We have 13 crystals that contain aluminium to choose from. We want one with a Young's modulus of 201.78 GPa, give or take 9.00 GPa. Each candidate is calculated in turn with PET-MAD-S 1.6 in UPET.

Here is the mean nearest-neighbour distance of each candidate, as found in earlier calculations.

| candidate | structure | mean nearest-neighbour distance (Å) |
|---|---|---|
| Al2Au | antifluorite | 2.6103 |
| AlGaWO6 | P-42_1m | 1.9026 |
| Al3SbAsP | P3m1 | 2.4558 |
| AlWN2 | R-3m | 2.0390 |
| AlInAs2 | P-4m2 | 2.5144 |
| NbAlRu2 | Heusler | 2.6665 |
| AlInS3 | R3c | 2.4267 |
| AlGa6InSb6As2 | Imm2 | 2.5941 |
| AlB3As2P2 | R3m | 2.0756 |
| Al2GaInSbAsP2 | Pm | 2.4581 |
| AlGa4InN6 | Cm | 1.9412 |
| Sc3Al2InN6 | P3m1 | 2.0019 |
| Al2Cu2TeS3 | C2 | 2.3233 |

Among crystals that contain aluminium, a larger mean nearest-neighbour distance mostly goes with a lower Young's modulus, according to earlier results. That helps us pick the next candidate.

1. We start with AlGa6InSb6As2. The result is 70.95 GPa.
2. We are below the target. So we look for a smaller mean nearest-neighbour distance. Al2Cu2TeS3, at 2.3233 Å, gives 81.79 GPa.
3. This is too low, so we go to a crystal with a smaller mean nearest-neighbour distance. That is AlB3As2P2, with 2.0756 Å. Its result is 202.54 GPa.

So the search ends here, after three runs. This is the crystal we wanted.